Here is how I found the share of Ta replaced by V at which Ta2NbN3 (P-62m) has a mean nearest-neighbour distance of 2.088 Å, to within 0.006 Å. All runs were done with TPSS in VASP 6.6.1. Bear in mind that the calculations can be set up at 0, 25, 50, 75 and 100 % and at no other settings.

I started at 75 % and got 1.989 Å. Since the result was too low and one point alone gives no direction, I added a run at 25 %, which came out at 2.051 Å. The value moved toward the target without reaching it, so the next run was at 0 %, further in the same direction, and came out at 2.091 Å. Since this lies within the tolerance, the search was complete after three runs. Exactly 2.088 Å would lie at about 1.9 %, going by an interpolation between the runs.